### Finding the strain along [001] under uniaxial stress that gives HfTiNb2O8 (Cmm2) a chosen transverse strain

This section looks for the strain along [001] under uniaxial stress at which the transverse strain of HfTiNb2O8 (Cmm2) comes to 0.48 % (to within 0.10 %). The calculations use PBEsol in VASP. Only the settings -3, -1.5, +1.5 and +3 % are available for calculation.

The search starts at +3 %. The result there is −1.05 %. The current value is too low. It is known that a crystal that is stretched in one direction usually shrinks across it, so the appropriate next step is +1.5 %, for which the value is −0.50 %. A straight line through the last two runs reaches the target at about −1.2 %. The nearest available setting is −1.5 %, which gives 0.49 %. The value lies inside the tolerance, so the search finishes with three runs.